We look for a crystal with a density of 3.486 g/cm³, allowing 0.400 g/cm³, among 10 crystals of the CdI2 type. One candidate at a time is calculated with PBE in VASP. The table below lists each candidate with its mean atomic mass, which is known in advance.

| candidate | mean atomic mass (u) |
|---|---|
| Li2Ru | 38 |
| TaHg2 | 194 |
| GaSb2 | 104 |
| Ge2Sn | 88 |
| BaSi2 | 64 |
| KI2 | 98 |
| Li2Bi | 74 |
| Cd2S | 86 |
| Ta2Sn | 160 |
| Na2Pd | 51 |

For crystals of the CdI2 type, previous results suggest a simple guide: where the mean atomic mass is higher, the density is mostly higher as well. The candidates are picked with this in mind. The search starts with Cd2S, which gives 6.272 g/cm³. Since the result lies above the target, we turn to a crystal with a lower mean atomic mass. This is Na2Pd, at 51 u, and it gives 3.746 g/cm³. This crystal is the one that was looked for, so the search ends here.